Picking one of the crystals that contain vanadium by its minimum direct gap

The goal is a minimum direct gap of 3.357 eV, within 0.080 eV. The candidates are 10 crystals that contain vanadium. We calculate them one after the other with r2SCAN+rVV10, using VASP 6.6.1. We did not relax the structures with the same method. The relaxation was done before, with PBE. The table below lists the known mean atomic mass of each candidate.

<table>
<tr><th>candidate</th><th>mean atomic mass (u)</th></tr>
<tr><td>Mg2VInO6 (Cc)</td><td>31</td></tr>
<tr><td>LaVO4 (I4_1/amd)</td><td>42</td></tr>
<tr><td>Mg2ScVO6 (Cc)</td><td>24</td></tr>
<tr><td>TaVO5 (P2/m)</td><td>45</td></tr>
<tr><td>Li2TaVO6 (R-3)</td><td>34</td></tr>
<tr><td>V2CdO6 (Fm-3m)</td><td>34</td></tr>
<tr><td>TaVO5 (Pm)</td><td>45</td></tr>
<tr><td>KV2SbO8 (R-3)</td><td>33</td></tr>
<tr><td>YMg2VO6 (Cc)</td><td>28</td></tr>
<tr><td>Mg2VAlO6 (Cc)</td><td>22</td></tr>
</table>

Among crystals that contain vanadium, the minimum direct gap is mostly smaller where the mean atomic mass is higher. This is known from earlier results. We choose candidates with it in mind.

First we calculate KV2SbO8. Its minimum direct gap is 3.024 eV. The value is below the target. So the next crystal should have a lower mean atomic mass. Mg2VInO6 has 31 u, and it gives 2.421 eV. With Mg2VInO6, we are further from the target than before. The rule of thumb is not exact, and the mean atomic mass is not the whole story. We continue. Since the value is too low, the next candidate should have a lower mean atomic mass. Mg2ScVO6, with 24 u, gives 2.528 eV. The result is too low. Next comes a crystal with a lower mean atomic mass. We take Mg2VAlO6 (22 u) and get 3.347 eV. This value is close enough to 3.357 eV. We have found our crystal.